**Setting the mean nearest-neighbour distance of ZrHf3O8 (P-42m) by way of the biaxial strain in the (001) plane**

At which biaxial strain in the (001) plane does the mean nearest-neighbour distance of ZrHf3O8 (P-42m) reach 2.0546 Å, within 0.0007 Å? Calculations with PBE in CP2K should answer this. Calculations can be done at -0.5, 0, +0.5 and +1 % and at no other setting.

The search begins at +1 %, with a result of 2.0598 Å. The value so far is too high. Since stretching a crystal usually moves its atoms apart, the next setting to try is 0 %. It gives 2.0503 Å. The linear estimate from the last two runs is about +0.45 %. The closest available setting is +0.5 %, and it gives 2.0550 Å. That is within the tolerance, so the search stops here.